The task: find the biaxial strain in the (100) plane at which Sr2ZrTiO6 (I4/m) has a density of 5.157 g/cm³, to within 0.007 g/cm³. We compute with rigid-ion Morse in LAMMPS 22 Jul 2025. Runs are possible at -0.75, 0, +0.75 and +1.5 %, and at no other setting.

We begin with 0 %. The result is 5.202 g/cm³.

We know that stretching a crystal usually lowers its density. With the current value too high, this points to +1.5 %, which yields 5.104 g/cm³.

The last two runs, joined by a straight line, reach the target near +0.69 %. The run at +0.75 %, the nearest setting, returns 5.153 g/cm³.

That is close enough to the target 5.157 g/cm³, and the search ends. It takes three runs in total.

All runs from the steps above appear below, in the order of calculation.

| strain (%) | density (g/cm³) |
|---|---|
| 0 | 5.202 |
| 1.5 | 5.104 |
| 0.75 | 5.153 |